## The band gap of SiGeO4 (Pc) as a function of biaxial strain in the (001) plane

The task is to find the biaxial strain in the (001) plane at which SiGeO4 (Pc) has a band gap of 4.52 eV, to within 0.01 eV. The calculations use LDA in Quantum ESPRESSO. The choice of settings is limited to -1.5, 0, +1.5 and +3 %.

At 0 %, the first calculation yields 4.55 eV.

Since the value is too high and the direction is unknown, we try +1.5 %. This gives 4.52 eV.

The value is close enough to the target, so the search ends after two runs.